### Candidates for a target Debye temperature among crystals of space group Pmn2_1 that contain germanium

Among 9 crystals of space group Pmn2_1 that contain germanium, one with a Debye temperature of 289 K, within 7 K, is sought. Calculations use MACE-MPA-0 in MACE, one candidate per run.

Known mean atomic mass for all candidates:

| candidate | mean atomic mass (u) |
|---|---|
| AgIrGe2 | 111 |
| Pd2SiGe | 78 |
| TiNiSiGe | 52 |
| Ti2SiGe | 49 |
| Zr2Ni2SiGe | 67 |
| PdPtSiGe | 101 |
| Ti2CoAuGe2 | 83 |
| Ni2SiGe | 55 |
| Pt2SiGe | 123 |

Guide for crystals of space group Pmn2_1 that contain germanium: a higher mean atomic mass mostly means a lower Debye temperature, according to earlier results.

Starting with Pd2SiGe, the calculated Debye temperature is 323 K. The result is above the target, so the next candidate has a higher mean atomic mass: Ti2CoAuGe2, at 83 u. It gives 354 K. Against the rule of thumb, Ti2CoAuGe2 moved the result away from the target. The mean atomic mass does not determine the outcome alone. The search goes on. To bring the value down, a crystal with a higher mean atomic mass is taken: PdPtSiGe, at 101 u. Its result is 291 K. This is the crystal sought, and the search ends.